**Finding the number of layers that gives PtAsBr (P3m1) a chosen energy above the bulk**

For PtAsBr (P3m1), the energy above the bulk depends on the number of layers. The search seeks an energy above the bulk of 0.465 J/m², within 0.005 J/m². The calculations use VASP with PBE+D3(BJ). The possible settings are 1, 2, 3 and 4 layers. Values between them were not calculated.

A first calculation at 1 layer yields 0.421 J/m². A result that is too low at an extreme setting leaves settings on one side only. The search therefore continued with 2 layers. This run gave 0.467 J/m². This is close enough to the target. The search took two runs in all.